For Sn2O3 (R-3), the task is to locate the share of Sn replaced by Ge that gives a density of 4.89 g/cm³, with a tolerance of 0.04 g/cm³. The runs are done with rev-vdW-DF2 in Quantum ESPRESSO 7.5. The calculations can only be run at the following settings: 0, 25, 50, 75 and 100 %.

We start at 100 % and obtain 4.69 g/cm³. Since the first run, made at the end of the range, gave a value that was too low, every setting that could raise it lies on the same side. We take 50 % next and find 5.09 g/cm³. From a straight line through the two latest points, the target should lie near 75 %. The closest setting available, 75 %, yields 4.90 g/cm³. This agrees with the target within the tolerance, which concludes the search.